Question: which strain along [010] under uniaxial stress brings the transverse strain of GeSnSe2 (Pm) to 0.491 %, within 0.060 %? We use rev-vdW-DF2 calculations in VASP to find out. Only the settings -1.5, -0.75, +0.75 and +1.5 % can be used for the runs.

First we calculate at +0.75 %. This gives -0.294 %.

The value so far is too low. Since a crystal that is stretched in one direction usually shrinks across it, we move to -0.75 %. It gives 0.305 %.

A straight line through the last two points crosses the target near -1.22 %. The closest setting we can run is -1.5 %. It gives 0.615 %.

We stop here. The target of 0.491 % lies between the values from -1.5 % and -0.75 %, and no setting lies between them. Both values are outside the tolerance. -1.5 % comes closest with 0.615 %. Interpolation gives an estimate of about -1.20 %.